The question is at which biaxial strain in the (100) plane the maximum zone-centre phonon frequency without LO shift of SiGe7 (Pmm2) reaches 388.81 cm⁻¹, to within 2.00 cm⁻¹. We answer it by calculation with PBEsol in GPAW. We should keep in mind that runs can only be made at the following settings: -3, -1.5, 0, +1.5 and +3 %.

We begin at +3 % and obtain 364.87 cm⁻¹. The first run used a setting at one end of the available range, and its value came out too low. Only settings on one side remain, so the next run uses 0 %. It gives 388.70 cm⁻¹. With this the target of 388.81 cm⁻¹ is reached within the tolerance, and the search ends after two runs.